## Crystals that contain vanadium: screening for a target band gap

Target for this search: a band gap of 5.782 eV, within 0.200 eV, among 14 crystals that contain vanadium. The candidates are calculated one by one with PBE0 in VASP. Structural relaxation was carried out separately, with PBE, before the present calculations. As a guide, the mean atomic mass of each candidate is tabulated below.

| candidate | structure | mean atomic mass (u) |
|---|---|---|
| VInO4 | Cmcm | 38.3 |
| LiMgVO4 | Cmcm | 20.9 |
| V2CdP4O14 | P-1 | 26.8 |
| NaLiMg2V2O8 | Amm2 | 22.0 |
| NbVO5 | Pmc2_1 | 32.0 |
| Na3VH6O7 | R3 | 14.0 |
| TaV2BiO10 | Pm | 46.6 |
| NbVAg2O6 | R3 | 45.6 |
| V2Mn2O7 | C2/m | 29.4 |
| NbVS5 | Pmn2_1 | 43.4 |
| YMg2VO6 | Cc | 28.4 |
| Ta2NbVO10 | Amm2 | 47.6 |
| TaNbV2O10 | Pm | 38.3 |
| V2ZnP4O14 | P-1 | 24.5 |

Earlier results for crystals that contain vanadium show that those with a higher mean atomic mass mostly have a smaller band gap. This trend guides the choice of candidates here. First, TaV2BiO10 was calculated, giving 1.725 eV. The value lies below the target. The next calculation was for Na3VH6O7, which has a lower mean atomic mass (14.0 u), and the result was 6.303 eV. A linear estimate from the last two results placed the target at a mean atomic mass of about 17.7 u. The nearest candidate left was LiMgVO4 (20.9 u), which gave 5.679 eV. The result matches the target of 5.782 eV, so this is the crystal that was looked for. The search took three runs.